**Finding the biaxial strain in its plane at which GeTe (single layer) reaches a target minimum direct gap**

At what biaxial strain in its plane does GeTe (single layer) reach a minimum direct gap of 0.83 eV, within 0.01 eV? Calculations with PBE in FLEUR can answer that, as follows. For the structures themselves, a relaxation with PBEsol was done first, and these calculations start from it. The set of settings is fixed at -1, -0.5, 0, +0.5 and +1 %, and runs outside that set are not possible.

A first run at 0 % comes out at 0.77 eV.

This is too low. One run does not show which direction to move in, so the second run is at −1 %, giving 0.62 eV.

The linear estimate from the last two runs is about +0.40 %. The nearest setting I can use is +0.5 %, and it gives 0.79 eV.

A straight line through the last two runs reaches the target at about +0.85 %. The nearest available setting is +1 %, which gives 0.83 eV.

This result is close enough to 0.83 eV, and the search ends after four runs.